Which of 8 crystals that contain zinc has a density of 5.265 g/cm³, within 0.100 g/cm³? The density is calculated for one candidate at a time with LDA+U in SIESTA. The following table gives the mean atomic mass, which is known for all candidates.

```
candidate        mean atomic mass (u)
HfZnO3 (R-3)                    58.37
ZnF2 (rutile)                   34.46
VZnF5 (C2/c)                    30.19
ZnO (rock salt)                 40.69
TiZnO3 (R-3)                    32.25
ZrZnO3 (R-3)                    40.92
CaZnC2O6 (R-3)                  22.55
MgV2ZnF10 (C2)                  27.25
```

Among crystals that contain zinc, a higher mean atomic mass has mostly gone together with a higher density in earlier results, and the choice of candidates is guided by this.

The search begins with CaZnC2O6. Its density is 3.676 g/cm³.

With the result below the target, we continue with TiZnO3, whose mean atomic mass is higher at 32.25 u. It gives 5.320 g/cm³.

No further crystals need to be examined, since this one meets the target within the tolerance.